At which strain along a shortest lattice vector under uniaxial stress does the film height of Sb2Te2Se (single layer) come to 7.02 Å, within 0.01 Å? Calculations with PBE in VASP answer this. Results are available for 0, +1, +2 and +3 %, and nowhere in between.

At +1 %, the starting run gives 7.07 Å. Too high so far. A single point cannot tell which way the value moves, so another run is made at +3 %, giving 7.02 Å. Since this lies within the tolerance of the target, no further runs are needed.